We have 10 crystals that contain magnesium. We look for one with a band gap of 3.5 eV, within 0.1 eV. Each candidate is calculated separately with r2SCAN, using VASP 6.6.1. Earlier calculations give the mean nearest-neighbour distance of each candidate. They are listed below.

```
candidate        structure  mean nearest-neighbour distance (Å)
MgZnGeSb2            P-6m2                               2.6592
Mg4ZnO5             I4/mmm                               2.0959
MgZnTe2              P-31m                               2.9202
Li4Mg2SnPb            R-3m                               2.8848
MgCd3Te4              Amm2                               2.8182
MgAg2HgAs2S6            P1                               2.3484
MgHfZnSnO6              R3                               2.0137
Mg4Pd                 Ccce                               2.6312
BaMgGe        half-Heusler                               3.1832
MgZn2S3              P-3m1                               2.5454
```

To choose, we look at earlier results for crystals that contain magnesium. There, a smaller band gap mostly goes with a larger mean nearest-neighbour distance.

The search begins with MgHfZnSnO6, which gives 3.9 eV. The value exceeds the target. Next is Mg4ZnO5, with a larger mean nearest-neighbour distance, namely 2.0959 Å. The calculation gives 3.5 eV. So this is the crystal we wanted. The search took two runs.